Searching crystals of space group Cm that contain phosphorus for a target formation energy

This protocol describes a search through 11 crystals of space group Cm that contain phosphorus for a formation energy of -0.717 eV/atom, within 0.020 eV/atom. The candidates are calculated one by one with GPAW 26.7.0 at the r2SCAN level. The table below lists the volume per atom of each candidate, known from earlier calculations.

```
candidate    volume per atom (Å³)
Al2AsP                       21.7
Al3In2As4P                   24.4
ScAl2B5P8                    15.0
In6Sb2As2PN                  27.3
Al8As7P                      22.6
In8AsP7                      26.0
Al4As3P                      22.3
Al5Ga3As7P                   22.6
Ga8As7P                      22.6
Al8AsP7                      20.9
KPH2SO3                      14.3
```

Among crystals of space group Cm that contain phosphorus, a larger volume per atom mostly goes with a higher formation energy, as earlier results show. We use this to choose which candidate to calculate. The first candidate is Al8As7P. Its formation energy comes out as -0.648 eV/atom. The result is above the target. We therefore choose a candidate with a smaller volume per atom, namely Al2AsP (21.7 Å³), and obtain -0.688 eV/atom. Linear estimate from the last two points: a volume per atom of about 21.0 Å³. The closest remaining candidate is Al8AsP7, at 20.9 Å³, and it yields -0.738 eV/atom. Here the search is closed with a negative result. The wanted crystal, aimed at -0.717 eV/atom, should have a volume per atom from 20.9 Å³ to 21.7 Å³, judging by the guiding rule and the data at hand. No untried candidate has a volume per atom there. Of all three runs, the one closest to the goal gave -0.738 eV/atom for Al8AsP7.